# Finding the biaxial strain in the (001) plane that gives PbTiO3 (Amm2) the wanted band gap

Which biaxial strain in the (001) plane gives PbTiO3 (Amm2) a band gap of 2.21 eV, within 0.01 eV? Calculations with PBE in ABINIT 10.8.3 will tell us. Here the choice is fixed in advance: a run is possible at -2, -1, 0, +1 and +2 % and at no other setting.

Our first run is at +1 %, and it returns 2.29 eV. Since the value is above the target and one run doesn't show the direction, we add a second run at +2 %, which gives 2.35 eV. If the change were linear, the target would be at about -0.3 %. Nearest to that is 0 %, and the run there gives 2.25 eV. Drawing a straight line through these two points, the target falls at roughly -0.8 %. We go to -1 %, the closest setting we can use, and get 2.21 eV. So we are within the tolerance of the target and can stop here.